**Searching among films that contain oxygen for a chosen surface energy**

The search covers 11 films that contain oxygen, with the goal of a surface energy of 1.98 J/m² within 0.03 J/m². One candidate at a time is calculated with HSE06, run in VASP 6.6.1.

The mean nearest-neighbour distance of each candidate is already known from earlier calculations and is listed in the table below.

```
candidate       crystal structure    film  mean nearest-neighbour distance (Å)
GaSiO3(10-10)               P-31m   8.1 Å                               1.7273
La2O3(10-11)                P-3m1  11.8 Å                               2.2810
In2O3(0001)                  R-3c   4.9 Å                               2.0204
SiGeN2O(010)                   Cc   8.5 Å                               1.6725
Ta2ZnO6(001)             P4_2/mnm  13.7 Å                               1.9128
ZrGeO4(101)                I4_1/a   8.8 Å                               1.8106
TaNO(110)                  P2_1/c   3.5 Å                               1.9096
Ta2O5(001)                   C2/c   8.0 Å                               1.8371
NbAlO4(010)              P2_12_12   9.9 Å                               1.8512
KTlO(010)                    C2/m   7.2 Å                               2.3884
LiInSi2O6(001)               C2/c  10.1 Å                               1.6795
```

Among films that contain oxygen, a larger mean nearest-neighbour distance has mostly gone together with a lower surface energy in earlier results, and the search uses this as a guide. Starting with La2O3(10-11), we obtain 1.19 J/m². The value is below the target. The next candidate therefore has a smaller mean nearest-neighbour distance: TaNO(110), at 1.9096 Å, gives 1.39 J/m². As the result falls short of the target, we turn to a crystal with a smaller mean nearest-neighbour distance, namely LiInSi2O6(001) (1.6795 Å), which yields 1.31 J/m². The result for LiInSi2O6(001) went in the opposite direction to what the rule of thumb suggests, so the mean nearest-neighbour distance is not the whole story. We go on with the search. To raise the value toward the target, we move to a smaller mean nearest-neighbour distance with SiGeN2O(010), whose mean nearest-neighbour distance is 1.6725 Å. Its result is 1.99 J/m². Its result matches the target of 1.98 J/m² within the tolerance, so the search stops after four runs with this crystal.